A search through single layers for a given ionisation energy

We search 9 single layers for an ionisation energy of 6.379 eV, within 0.030 eV. Each candidate needs its own calculation. These use PBE+D4 in VASP 6.6.1. Before these calculations, all structures were relaxed with PBE. Previous calculations provide the band gap for all candidates. They are listed in the following table.

```json
[
  {"candidate": "Bi4Te3S3", "band gap (eV)": 0.918},
  {"candidate": "MgCd3I8", "band gap (eV)": 2.403},
  {"candidate": "GaS", "band gap (eV)": 2.334},
  {"candidate": "Bi4Te3O3", "band gap (eV)": 0.499},
  {"candidate": "Mg3CdI8", "band gap (eV)": 2.437},
  {"candidate": "GaSe", "band gap (eV)": 1.792},
  {"candidate": "MgCdI4", "band gap (eV)": 2.304},
  {"candidate": "MgI2", "band gap (eV)": 3.640},
  {"candidate": "Bi4Te3Se3", "band gap (eV)": 0.860}
]
```

Earlier data on single layers help here. In these, the ionisation energy is mostly higher where the band gap is larger. This tells us which candidate to try.

We start with Bi4Te3S3. The result is 5.774 eV. This is too low. So we pick a crystal with a larger band gap: MgCdI4, with 2.304 eV. It gives 6.378 eV. This is the crystal we were looking for. The search stops here.